I ran HSE06@PBE in GPAW 26.7.0 to find the biaxial strain in its plane at which InSbTe2Se (single layer) reaches a band gap of 0.885 eV. The tolerance was 0.020 eV. Before these calculations, the structures were relaxed with PBE. At the moment the only settings I can compute are 0, +1.5, +3 and +6 %.

At 0 %, the first result is 1.008 eV. My first run sat at the very end of the available settings. Its value came out too high. So the search can only move in one direction. I ran +1.5 % next. The result is 0.944 eV.

From the last two runs, a linear estimate gives about +2.9 %. The closest available choice is +3 %. The result there is 0.890 eV. This is close enough to 0.885 eV. The search ends after three runs.